For Pt8Si3Ge (P2/m), I'm looking for the biaxial strain in the (001) plane that gives a density of 14.755 g/cm³ ± 0.020 g/cm³, using PBE in CP2K. For this check, the available settings are -0.5, 0, +0.5 and +1 %, so the answer has to come from one of those.

The first calculation, at +0.5 %, gives 14.646 g/cm³. Stretching a crystal usually lowers its density. Given that the value is too low, −0.5 % is the sensible next setting, and it gives 14.795 g/cm³. The last two runs, joined by a straight line, hit the target at roughly −0.23 %. 0 % is the nearest setting I can use, and it gives 14.718 g/cm³. Between −0.5 % and 0 % there is no other setting, and the target of 14.755 g/cm³ sits between their results. Neither is within the tolerance. The nearer one is 0 %, giving 14.718 g/cm³. Drawing a straight line between the two gives about −0.24 % for the target.